The question addressed here is what strain along [110] under uniaxial stress gives HfO2 (P4_2/mnm) a minimum direct gap of 5.75 eV, within 0.01 eV. It is answered by a sequence of HSE06@PBE calculations in GPAW. The crystal structures had been relaxed with PBEsol before these calculations were performed. Calculations are available only at the following settings: 0, +1, +2 and +3 %.

A first calculation at 0 % returns 5.84 eV. At the extreme setting used first, the value was too high. This leaves only the settings on one side to be tried. The run at +2 % gives 5.75 eV. This value meets the target of 5.75 eV within the tolerance, which concludes the search.